This section finds, by AM05 calculations in SIESTA 5.4.2, the biaxial strain in the (001) plane at which the minimum direct gap of SiGeSn2O8 (Pmmm) comes within 0.020 eV of 0.544 eV. Calculations are available only at -1, -0.5, 0, +0.5 and +1 %.

The first run, at 0 %, gives 0.468 eV.

The result lies below the target. To find out which way the value moves, a run at −0.5 % is made, giving 0.544 eV.

This is within the tolerance of the target, and the search ends.